## Worked example: choosing among crystals of four elements by band gap

Consider 13 crystals of four elements. Using MS2 in GPAW 26.7.0, we calculate the band gap candidate by candidate until one reaches 1.540 eV within 0.100 eV. The calculations were done on structures relaxed beforehand with a separate method, PBEsol.

The mean atomic mass is already known for every candidate and is listed in the table below.

| candidate | structure | mean atomic mass (u) |
|---|---|---|
| Ti2WCN2 | Imm2 | 53.27 |
| KNa2IrF6 | Fm-3m | 39.13 |
| Cs2MnTlF6 | Fm-3m | 63.91 |
| RbNaH2O2 | Pm | 23.75 |
| TaAlPb2O6 | P4/mmm | 71.83 |
| HfTi2CN2 | Imm2 | 52.37 |
| TaNb3As2P2 | Pmm2 | 83.93 |
| CsLiMoO4 | F-43m | 42.83 |
| KScTi2O6 | P4/mmm | 27.58 |
| Cs2SnI3Br3 | Fmm2 | 111.66 |
| Sr2CoTeO6 | I4/m | 45.78 |
| TiGeSn2O8 | P-1 | 40.49 |
| Sr2TiTaO6 | Fm-3m | 50.01 |

Earlier results for crystals of four elements show that mean atomic mass and band gap mostly move in opposite directions, so that a higher mean atomic mass tends to go with a smaller value of band gap. We use this to guide the choice among the candidates.

For RbNaH2O2, our first candidate, the result is 2.979 eV. We are above the target and therefore move to a higher mean atomic mass. For Sr2TiTaO6, at 50.01 u, we find 0.000 eV. From a linear estimate through the last two results, the target should lie at a mean atomic mass near 36.43 u. Of the candidates still open, KNa2IrF6 at 39.13 u is nearest. It gives 1.598 eV. This crystal is therefore the one we were looking for.